We want the biaxial strain in the (001) plane that brings the volume per atom of AlB3As4 (P-43m) to 15.134 Å³, with a tolerance of 0.040 Å³. To find it, we run calculations with GFN1-xTB in tblite 0.8.0 at several settings. Only the settings -4.5, -3, -1.5 and 0 % are open to us, so we work with these.

As a starting point we take −1.5 %, which gives 14.875 Å³. The value so far is too low. Since stretching a crystal usually gives it more volume, the next setting should be 0 %. It gives 15.146 Å³.

This is within the tolerance, so the search ends here. An interpolation between the runs shows that exactly 15.134 Å³ would come at about −0.07 %.